The aim was to find the biaxial strain in the (0001) plane at which the minimum direct gap of GaP (wurtzite) reached 1.4 eV, within 0.1 eV. This was determined by calculations with GLLB-SC in GPAW. Structural relaxation had been carried out earlier with a different method, PBE. The runs were restricted to the following settings: 0, +1, +2 and +3 %.

The first run, at 0 %, gave 2.1 eV. At the outermost setting, the first run had returned a value above the target. The search continued on the one remaining side with +1 %, which gave 1.9 eV. A straight line through the last two runs reached the target at about +3.5 %. The nearest available setting, +3 %, gave 1.4 eV. The result lay within the tolerance around the target of 1.4 eV, so no further run was made.

The table below gives every run described above, in the order of execution.

| strain (%) | minimum direct gap (eV) |
|---|---|
| 0 | 2.1 |
| 1 | 1.9 |
| 3 | 1.4 |